# Tuning the density of states near the Fermi level of NiSi2 (fluorite) by adjusting the share of Ni replaced by Ru

The aim here is to find the share of Ni replaced by Ru at which NiSi2 (fluorite) has a density of states near the Fermi level of 0.316 states/eV per atom, give or take 0.020 states/eV per atom, using calculations with PBEsol in SIESTA. Only certain settings are open to the calculations here, namely 0, 50, 75 and 100 %.

The opening run is made at 75 % and returns 0.475 states/eV per atom. The result lies above the target. To learn which way to move, we need a second point, so the next run is at 100 %. It comes out at 0.631 states/eV per atom.

The linear estimate from the two latest runs is about 50 %. Running at 50 %, the nearest possible setting, gives 0.326 states/eV per atom. This falls within the tolerance of the target, and the search ends after three runs.